At which strain along [010] under uniaxial stress does MgZn3S4 (Pm) attain a volume per atom of 19.85 Å³, within 0.02 Å³? PBEsol calculations in GPAW 26.7.0 address this. Within this study, simulations are restricted to -2.4, -1.2, 0, +1.2 and +2.4 %.

We start at 0 % and obtain 20.04 Å³. Physical reasoning sets the next step: stretching a crystal usually gives it more volume. As the value is too high, the search continues at -2.4 % and obtains 19.84 Å³. Agreement with the target of 19.85 Å³ is within the tolerance, which concludes the search after two runs. By interpolation, a value of exactly 19.85 Å³ lies at about -2.28 %.